The task in this exercise is to find the biaxial strain in the (0001) plane that brings the maximum zone-centre phonon frequency without LO shift of WS2 (P6_3/mmc) to 444.8 cm⁻¹, to within 1.0 cm⁻¹, using PBE+D3(BJ) as implemented in the unnamed plane-wave code. Calculations are available only at the following settings: -1.5, 0, +1.5 and +3 %.

A first calculation at 0 % returns 438.1 cm⁻¹. Because the result is too low and one run gives no direction, we add a run at +1.5 %, which yields 430.9 cm⁻¹. Next, a straight line through the two latest points suggests about -1.4 %. The nearest available choice, -1.5 %, yields 444.7 cm⁻¹. This is within the tolerance, so the search ends.

All of the runs discussed in the steps above are summarised in the table that follows, in the order they were made.

| strain (%) | max. phonon at Γ, no LO shift (cm⁻¹) |
|---|---|
| 0 | 438.1 |
| 1.5 | 430.9 |
| -1.5 | 444.7 |